Out of 13 crystals of four elements, we look for a crystal whose refractive index at 193 nm comes to 1.987, allowing 0.030. Its refractive index at 193 nm is computed candidate by candidate with HSE06 in VASP.

Before the search begins, it helps to recall the band gap of each candidate, which earlier calculations have already provided. These values are given in the following table.

| candidate | band gap (eV) |
|---|---|
| Mg2InAgS4 (I-42m) | 2.9 |
| AlGaTeS2 (Imm2) | 2.9 |
| CdCu2SiTe4 (I-42m) | 1.3 |
| ZrSnPb2O6 (P4/mmm) | 3.6 |
| Mg4ZnSnO6 (P-3m1) | 0.8 |
| CuBSeS (I2_12_12_1) | 2.6 |
| Sr2TaAlO6 (Fm-3m) | 5.2 |
| Ba2HfTiO6 (Fm-3m) | 4.0 |
| Ga2TeSeS (Cc) | 2.8 |
| MgGe2SeS2 (I4/mmm) | 0.9 |
| AlGaAg2Se4 (I-4) | 1.9 |
| ZrGe2SnO6 (P4/mmm) | 2.5 |
| MgBe3Ge4P8 (C2) | 1.8 |

The choice of candidates is guided by what earlier results show for crystals of four elements, namely that those with a larger band gap mostly have a higher refractive index at 193 nm.

The search begins with CuBSeS, which yields 2.409. Being above the target, the result points toward a smaller band gap, so we calculate CdCu2SiTe4 (1.3 eV) and find 1.967. This is within the tolerance around the target of 1.987, so the crystal sought has been found.